# Adjusting biaxial strain in the (100) plane to obtain a given strain normal to the plane for Ni2PdPtSi4 (Pm)

The aim is to find, by calculation with CHGNet 0.3.0 in the chgnet package, the biaxial strain in the (100) plane for which the strain normal to the plane of Ni2PdPtSi4 (Pm) equals 1.485 % within 0.300 %. Calculations are available at -2, -1, +1 and +2 % and at no other settings.

We begin at +1 %, where the calculation yields −1.156 %. With the current result too low, the next step follows from the fact that a crystal that is stretched in a plane usually gets thinner across it. That step is −2 %, and its value is 2.848 %. A linear estimate from the last two results puts the target near −1.0 %. The closest setting that can be used is −1 %, where the result is 1.356 %. Here the result agrees with the target of 1.485 % to within the tolerance, and the search closes after three runs.

Gathered here, in the order of their execution, are all the runs described in this section.

| strain (%) | normal strain (%) |
|---|---|
| 1 | −1.156 |
| −2 | 2.848 |
| −1 | 1.356 |